Which biaxial strain in the (0001) plane gives HfW3C2 (P6_3/mmc) the wanted in-plane stress

The question is at which biaxial strain in the (0001) plane the in-plane stress of HfW3C2 (P6_3/mmc) reaches -6.28 GPa, within 0.60 GPa. I answered it with PET-OMAD-S calculations in UPET. Runs are possible only at -2, -1, +1 and +2 %.

I started at +1 %, which gives 2.90 GPa. The value so far is too high. Since more stretching needs more tensile stress, the next run was -2 %, which gave -6.35 GPa. That is within the tolerance of the target, so the search ends here. Exactly -6.28 GPa would correspond to about -1.98 %, by interpolation between the runs.